This search looks for the strain along [0001] under uniaxial stress that gives CdS (wurtzite) a uniaxial stress of -1.317 GPa, within 0.100 GPa. All runs use MACE-MPA-0 in MACE 0.3.16. The choice is limited to -2, -1, +1 and +2 %. Runs at other settings are not possible.

The search starts at -1 %, which gives -0.651 GPa.
More stretching needs more tensile stress. The value so far is too high. So -2 % is tried next. It gives -1.249 GPa.
Done. -2 %, with -1.249 GPa. Total: two runs.